Using PET-OMat-S in UPET, the elastic constant C11 is calculated candidate by candidate until one of the 12 crystals of space group R-3m that contain tungsten comes within 8 GPa of 441 GPa. From earlier calculations, the candidates have the following values of the formation energy.

| candidate | formation energy (eV/atom) |
|---|---|
| CoAgW4 | 0.775 |
| Ta3W2C5 | −0.272 |
| MnW3 | 0.102 |
| CrW4 | 0.058 |
| TaWN | −0.430 |
| TaAlW2Mo4 | −0.068 |
| W2SiC | 0.104 |
| NbWSi2 | 0.154 |
| TaNbW2Mo4 | −0.114 |
| Zr2Nb2WC5 | −0.539 |
| HfW4C5 | −0.027 |
| Nb4W3 | 0.333 |

The choice of candidates follows a pattern seen in earlier results for crystals of space group R-3m that contain tungsten: a higher formation energy mostly comes with a lower elastic constant C11.

A first calculation for MnW3 yields an elastic constant C11 of 412 GPa.

The result falls short of the target. Moving to a lower formation energy, the next candidate is HfW4C5 (−0.027 eV/atom), which gives 465 GPa.

By a linear estimate from the last two results, the target corresponds to a formation energy of about 0.031 eV/atom. Among those left, CrW4 is nearest with 0.058 eV/atom. It gives 443 GPa.

The search ends here, since this crystal meets the target of 441 GPa.